The lattice parameter a of BaSe (rock salt) is to be brought to 6.5936 Å, within 0.0200 Å, by a suitable choice of share of Se replaced by Te. The calculations use PBEsol in VASP. Calculations can be run only at the settings 0, 25, 50, 75 and 100 %, so the answer has to be taken from among these values.

Starting at 75 %, the calculation gives 6.8562 Å. The value is too high, but one run alone does not show the direction. A run at 50 % follows and gives 6.7627 Å. A linear estimate from the last two results places the target near 5 %, so the next run is at 0 %, the closest setting. It gives 6.5502 Å. Between 0 % and 50 % the value passes the target, so 25 % is tried next and gives 6.6612 Å. The search ends without a match. The target, 6.5936 Å, lies between the results of the neighbouring settings 0 % and 25 %, and both miss it by more than the tolerance. The nearest is 0 % at 6.5502 Å, and linear interpolation places the target near 10 %.

The table below lists every run described above, in the order in which it was made.

| share replaced (%) | a (Å) |
|---|---|
| 75 | 6.8562 |
| 50 | 6.7627 |
| 0 | 6.5502 |
| 25 | 6.6612 |